### Screening crystals that contain selenium for a given volume per atom

Which of 12 crystals that contain selenium has a volume per atom of 23.8 Å³, within 0.3 Å³? Candidates are calculated one at a time with PET-MAD-S 1.6+D3(BJ) in UPET 0.3.1.

The mean atomic mass of each candidate is already known and is listed below.

```
candidate	structure	mean atomic mass (u)
SiSn3Se8	P-3m1	84.7
GaInSeS	Cm	73.9
Cd5PbSe3S3	Cm	91.9
Zn3SeS2	P3m1	56.5
BeCdSeS	R3m	58.1
Ga3Te2Se	Cm	90.6
Ga8Te2Se5S	P3m1	77.5
Zn3CdSeS3	P3m1	60.5
Zn4Te2SeS	Amm2	78.5
Bi4Te3Se2S	Pm	140.9
WMo3Se6S2	Cm	84.1
In2SeS	P3m1	85.2
```

Among crystals that contain selenium, a higher mean atomic mass has mostly gone together with a larger volume per atom in earlier results, and the choice was made accordingly.

For the first candidate, In2SeS, the result is 27.8 Å³. Since the value is too high, the next candidate should have a lower mean atomic mass. BeCdSeS (58.1 u) is chosen and gives 20.7 Å³. From the last two results, a linear estimate gives roughly 69.9 u for the mean atomic mass. The candidate left that comes nearest is GaInSeS (73.9 u). It gives 25.3 Å³. A straight line through the last two results puts the target at a mean atomic mass of about 68.7 u. Of the candidates left, Zn3CdSeS3 comes nearest, with 60.5 u, and it gives 21.4 Å³. Based on the results and the rule used to guide the search, the crystal sought should have a mean atomic mass between 60.5 u and 73.9 u. None of the remaining candidates falls within these limits, so the search was stopped. The nearest value came from GaInSeS (25.3 Å³).